Our task is to find the pressure that brings the lattice parameter c of Zn2CdP2 (P-42m) to 5.7012 Å, within 0.0100 Å. Each trial is a calculation with PBEsol, run in VASP. The choice is restricted. Runs are possible at 0, 5, 10 and 15 GPa, and not at values in between.

We start at 0 GPa. The result is 5.8851 Å. Here the result is too high. Since pressure usually shortens the lattice parameters, we can tell where to look rather than guess. The next run uses 5 GPa, and it yields 5.7762 Å. Following the straight line through the last two runs leads to about 8.4 GPa. So the next run is at 10 GPa, which yields 5.6948 Å. That value is near enough to the target, so we stop after three runs.